# Which of the crystals that contain platinum has the wanted elastic constant C13

The target is an elastic constant C13 of 102 GPa, within 4 GPa. There are 12 crystals that contain platinum to choose from. Each is calculated in turn with MACE-MPA-0 in MACE 0.3.16. Earlier calculations report the volume per atom for all candidates. The values are collected in the following table.

| candidate | volume per atom (Å³) |
|---|---|
| NiPtS2 (P-3m1) | 15.07 |
| CoCuPtMo9 (P4mm) | 14.91 |
| Fe5Co4Pt (P4/mmm) | 12.16 |
| Sc2PtSnO6 (P-6m2) | 13.22 |
| Pt2SiGe (P4mm) | 15.30 |
| Fe9Pd2Pt (P4/mmm) | 13.03 |
| Mn2Fe3Ni4Pt (P4mm) | 12.37 |
| Co3Cu2Pt3 (R3m) | 13.38 |
| CoPtSn4 (P4/mmm) | 21.60 |
| Mn5Co3NiPt (P4mm) | 12.72 |
| Ti2NiPtGe2 (R3m) | 16.69 |
| NiPtSi (P-62m) | 13.29 |

Among crystals that contain platinum, a larger volume per atom mostly goes with a lower elastic constant C13. This follows from earlier results and guides the search.

Co3Cu2Pt3 is the first candidate. It gives 122 GPa. This is too high, so the next candidate has a larger volume per atom: CoCuPtMo9, with 14.91 Å³. It gives 228 GPa. The result for CoCuPtMo9 went the wrong way. The volume per atom is clearly not the only factor. The search goes on. Since the value is too high, we move to a larger volume per atom. The candidate is Ti2NiPtGe2 (16.69 Å³), which gives 106 GPa. The result is close enough to the target of 102 GPa. This crystal is the answer, found after three runs.